This entry seeks the pressure at which W2Mo3 (R-3m) has a lattice parameter c of 31.1229 Å. A deviation of 0.0100 Å is accepted. The runs use PBEsol in VASP 6.6.1. Runs are available only at the following settings: 0, 2.5, 5 and 10 GPa.

The search starts at 0 GPa. The value there is 31.1917 Å. It is known that pressure usually shortens the lattice parameters. The value reached so far is too high. The next run therefore uses 5 GPa. Its result is 31.0687 Å. A straight line through the two latest points reaches the target at roughly 2.8 GPa. The setting 2.5 GPa comes closest. The run there gives 31.1291 Å. This lies within the tolerance, and the search ends.